The task is to find the biaxial strain in the (100) plane at which AlGaCo2 (P4/mmm) has a minimum optical phonon frequency of 187 cm⁻¹, within 1 cm⁻¹. The calculations use PET-MAD-S 1.6 in UPET 0.3.1. The available settings are limited to -0.8, 0, +0.8 and +1.6 %.

The search starts at 0 %. The result is 197 cm⁻¹. The result is too high, and one run cannot show the direction. So the next run is at +1.6 %, which gives 187 cm⁻¹. This is within the tolerance of the target. The search ends with two runs in total.